For BaBr2 (Pnma), the pressure is adjusted until the density comes to 5.32 g/cm³, within 0.05 g/cm³. The density is calculated with PBEsol in VASP. Runs are available only at 0, 2, 4 and 8 GPa.

The search starts at 0 GPa. The result is 5.02 g/cm³. So far the result is too low. Because pressure raises the density, the search moved to 2 GPa. That run gave 5.33 g/cm³. This is within the tolerance of the target, so the search stops.